### Worked example: searching crystals of the CsCl type that contain molybdenum for a target lattice parameter a

Let us find, among 9 crystals of the CsCl type that contain molybdenum, one whose lattice parameter a is 3.22 Å within 0.01 Å. We calculate the candidates one by one with r2SCAN in the unnamed code.

For every candidate the mean atomic mass is already known. Here it is:

| candidate | mean atomic mass (u) |
|---|---|
| ZrMo | 93.59 |
| NbMo | 94.43 |
| VMo | 73.45 |
| CoMo | 77.44 |
| FeMo | 75.90 |
| HfMo | 137.22 |
| TiMo | 71.91 |
| NiMo | 77.32 |
| InMo | 105.38 |

For crystals of the CsCl type that contain molybdenum, earlier results show the mean atomic mass and the lattice parameter a mostly rising together, so a higher mean atomic mass suggests a larger lattice parameter a. That guides our choice.

Starting with VMo, we get 3.06 Å. Since the result is too low, NbMo comes next. Its mean atomic mass of 94.43 u is higher. The calculation gives 3.22 Å. So this crystal is the one we were looking for.